The aim here is to find the biaxial strain in the (0001) plane at which NaLiTaNbO6 (R3) attains a mean nearest-neighbour distance of 1.941 Å, to within 0.001 Å. The answer comes from calculations with PET-OMAD-S+D3(BJ), run in UPET 0.3.1. Calculations are available only at the following settings: -2.4, -1.6, -0.8 and 0 %.

The search begins at 0 %, where the result is 1.964 Å.

It is well established that stretching a crystal usually moves its atoms apart. As the current result was too high, the setting −0.8 % was the sensible next choice, and it returned 1.956 Å.

The two latest results, joined by a straight line, suggest about −2.30 %. At −2.4 %, the closest available value, the calculation gives 1.942 Å.

This meets the target within the tolerance, and three runs were needed in all.